Finding the pressure at which TiC (rock salt) reaches a given mean nearest-neighbour distance

At what pressure does the mean nearest-neighbour distance of TiC (rock salt) reach 2.108 Å, to within 0.001 Å? We answer this with calculations using LDA in CP2K. The setting cannot be varied freely here, because results can be obtained at 0, 3, 6 and 9 GPa and at no other values.

The first run, at 0 GPa, gives 2.128 Å. At this stage the value is too high. It is known that pressure usually brings the atoms closer together, and so the setting 3 GPa should bring the value closer to the target. The run gives 2.121 Å. The straight line through the two latest runs meets the target at about 8.6 GPa. Taking the nearest available setting, 9 GPa, we find 2.108 Å. The result is within the tolerance of the target, so we stop here, having made three runs.